The goal here is to find, among 8 chlorine-doped crystals, one with a change in volume per atom of 4.6 %, within 0.2 %. Candidates were calculated one after another with PET-MAD-S 1.6 in UPET. Previous calculations already provide the distance to the site's neighbours for all candidates. They are collected in the table.

```
candidate  crystal structure                      defect  mean distance to neighbours (Å)
Ti7WC4                   R3m  Cl-doped, cell of 24 atoms                            2.283
MgZnAl4O8              F-43m  Cl-doped, cell of 28 atoms                            2.330
WB2                 P6_3/mmc  Cl-doped, cell of 48 atoms                            2.256
PdTe               NiAs type  Cl-doped, cell of 32 atoms                            2.911
NbW2CN2                P-6m2  Cl-doped, cell of 24 atoms                            2.374
Zr2W2C3                  R3m  Cl-doped, cell of 28 atoms                            2.508
WN                   WC type  Cl-doped, cell of 36 atoms                            2.423
Ga13Ge2                 R-3m  Cl-doped, cell of 30 atoms                            2.385
```

Earlier data on chlorine-doped crystals point the way here. Those with a larger distance to the site's neighbours mostly show a smaller change in volume per atom.

A first calculation for Cl-doped WN yields a change in volume per atom of 3.6 %.

Since the value is too low, the next candidate should have a smaller distance to the site's neighbours. That is Cl-doped Ti7WC4, at 2.283 Å, and it yields 2.2 %.

Contrary to the rule of thumb, Cl-doped Ti7WC4 took the value further from the target. The distance to the site's neighbours is evidently not the only factor, so the search carries on. Since the value is too low, the next candidate should have a smaller distance to the site's neighbours. That is Cl-doped WB2, at 2.256 Å, and it yields 4.6 %.

That matches the target of 4.6 %, and the search ends with this crystal.